# Finding a crystal with a chosen density of states near the Fermi level among films that contain molybdenum

Which of 11 films that contain molybdenum has a density of states near the Fermi level of 0.73 states/eV per atom, within 0.02 states/eV per atom? I calculate the density of states near the Fermi level candidate by candidate with PBEsol in VASP. For each candidate the mean nearest-neighbour distance is available from earlier calculations and is listed here.

```json
[
  {"candidate": "Pt2Mo(010)", "crystal structure": "Immm", "film": "5.9 Å", "mean nearest-neighbour distance (Å)": 2.71},
  {"candidate": "WMoN2(100)", "crystal structure": "Imm2", "film": "5.7 Å", "mean nearest-neighbour distance (Å)": 2.08},
  {"candidate": "Ti2WMoC4(010)", "crystal structure": "C2/m", "film": "4.6 Å", "mean nearest-neighbour distance (Å)": 2.08},
  {"candidate": "CrMoCN(11-20)", "crystal structure": "P3m1", "film": "5.6 Å", "mean nearest-neighbour distance (Å)": 1.93},
  {"candidate": "FeMo2(11-20)", "crystal structure": "CdI2 type", "film": "8.7 Å", "mean nearest-neighbour distance (Å)": 2.58},
  {"candidate": "W3Mo2(010)", "crystal structure": "Fmmm", "film": "8.9 Å", "mean nearest-neighbour distance (Å)": 2.66},
  {"candidate": "MoP2(010)", "crystal structure": "Cmc2_1", "film": "11.2 Å", "mean nearest-neighbour distance (Å)": 2.26},
  {"candidate": "ZrMoP2(010)", "crystal structure": "Imm2", "film": "5.1 Å", "mean nearest-neighbour distance (Å)": 2.43},
  {"candidate": "RuMoN2(11-20)", "crystal structure": "P6_3/mmc", "film": "7.1 Å", "mean nearest-neighbour distance (Å)": 2.04},
  {"candidate": "W2Mo(001)", "crystal structure": "I4/mmm", "film": "14.2 Å", "mean nearest-neighbour distance (Å)": 2.67},
  {"candidate": "WMoSi2As2(100)", "crystal structure": "–", "film": "8 Å, As at the surface", "mean nearest-neighbour distance (Å)": 2.61}
]
```

Guide for the search: among films that contain molybdenum, earlier results show that a larger mean nearest-neighbour distance mostly comes with a higher density of states near the Fermi level. I start with W2Mo(001). Its density of states near the Fermi level comes out as 0.81 states/eV per atom. Since the result exceeds the target, I choose FeMo2(11-20), with a smaller mean nearest-neighbour distance of 2.58 Å. It yields 0.93 states/eV per atom. The result for FeMo2(11-20) went against the expected direction, so the mean nearest-neighbour distance is not all that matters. I carry on with the search. Since the result exceeds the target, I choose ZrMoP2(010), with a smaller mean nearest-neighbour distance of 2.43 Å. It yields 0.74 states/eV per atom. With this crystal the target is met, and I end the search after three runs.